The volume per atom of Zn4TeSeS2 (Pmm2) as a function of biaxial strain in the (010) plane, with a search for a target value

Using Stillinger-Weber in LAMMPS, I searched for the biaxial strain in the (010) plane that gives Zn4TeSeS2 (Pmm2) a volume per atom of 22.595 Å³, within 0.040 Å³. My calculations cover -3, -2, -1 and 0 % and nothing else.

Starting at 0 %, I get 22.844 Å³. The last result was too high. Since stretching a crystal usually gives it more volume, the target lies toward −2 %, and that run gave 22.318 Å³. Drawing a straight line through the last two results, I expect the target at about −0.9 %. At −1 %, the nearest setting, I get 22.576 Å³. This result is within the tolerance, which ends the search after three runs.